We search 13 crystals of space group Imm2 for a maximum zone-centre phonon frequency without LO shift of 297.3 cm⁻¹ within 20.0 cm⁻¹, running SevenNet-l3i5 in SevenNet 0.13.0 for one candidate after another. For each candidate, the bulk modulus is already known from previous calculations:

| candidate | bulk modulus (GPa) |
|---|---|
| TaNbAsP | 189 |
| Zn5TeSe3S | 57 |
| In5Sb2As2P | 43 |
| CdHg4Se5 | 44 |
| ZrSi2Ge2C | 75 |
| CrNiTe2 | 74 |
| Al2Ga3As2P3 | 72 |
| CdHg4Te5 | 34 |
| Hf2TiCN2 | 240 |
| TiTaNbC3 | 299 |
| CdHg4S5 | 50 |
| Cd7Te2Se2S3 | 44 |
| Mg5TeSe2S2 | 45 |

Among crystals of space group Imm2, a higher bulk modulus has mostly gone with a higher maximum zone-centre phonon frequency without LO shift in earlier results. The search uses this to pick candidates.

The search begins with TiTaNbC3, whose maximum zone-centre phonon frequency without LO shift is 648.9 cm⁻¹. That is too high, so a crystal with a lower bulk modulus comes next: TaNbAsP, with a bulk modulus of 189 GPa. It gives 335.7 cm⁻¹. The result is above the target. We move to a lower bulk modulus and try ZrSi2Ge2C (75 GPa), which gives 800.4 cm⁻¹. The result for ZrSi2Ge2C moved away from the target, against the rule of thumb, so the bulk modulus is not all that counts. Since the value is too high, we choose In5Sb2As2P, whose bulk modulus is lower at 43 GPa. The result is 294.9 cm⁻¹. This crystal meets the target of 297.3 cm⁻¹ within tolerance, so the search stops.